Among 12 crystals of space group P2_1/m, the aim is to find one with a band gap of 0.823 eV, within 0.100 eV, calculating one candidate at a time with LDA in SIESTA 5.4.2.

From earlier calculations, the formation energy is available for every candidate. These values appear in the table that follows.

| candidate | formation energy (eV/atom) |
|---|---|
| TiMoTe4 | -0.4803 |
| PbSeO3 | -1.0837 |
| BaSO3 | -2.6803 |
| BeAlGaO4 | -2.7785 |
| HfS3 | -1.5129 |
| Ti2CuRu | -0.2125 |
| Sc2InN3 | -1.7563 |
| MgSb2 | -0.1054 |
| In2SeS | -0.6113 |
| Ti2CoCu | -0.1838 |
| SnPbO2 | -1.4177 |
| ZrTe2S | -0.9886 |

Among crystals of space group P2_1/m, a higher formation energy has mostly gone with a smaller band gap in earlier results, and the choice of candidates follows this.

A first calculation for BaSO3 yields 4.096 eV.

With the value too high, In2SeS follows, having a higher formation energy of -0.6113 eV/atom. It gives 0.244 eV.

The last two results, joined by a straight line, point to a formation energy of about -0.9223 eV/atom. With -0.9886 eV/atom, ZrTe2S comes closest of the remaining candidates. Its result is 0.000 eV.

With ZrTe2S, the result departs from the target rather than approaching it, so formation energy does not account for everything. The search proceeds. To bring the value up, the next candidate is HfS3, whose formation energy is lower at -1.5129 eV/atom. The result is 0.762 eV.

Here the tolerance is met, and this crystal is the one that was looked for.